My question here is simple: what strain along [110] under uniaxial stress brings the volume per atom of VO2 (rutile) to 9.584 Å³, give or take 0.010 Å³? To find out, I ran PBEsol calculations in Quantum ESPRESSO. The settings available to me were limited to -1.5, -0.75, 0, +0.75 and +1.5 %.

I started at 0 % and got 9.626 Å³.

So far the value was too high. It is well established that stretching a crystal usually gives it more volume, so the next setting to try was -0.75 %, and it gave 9.579 Å³.

Since this is within the tolerance, there was no need for another run.

If I interpolate between my runs, the value should be exactly 9.584 Å³ near -0.670 %.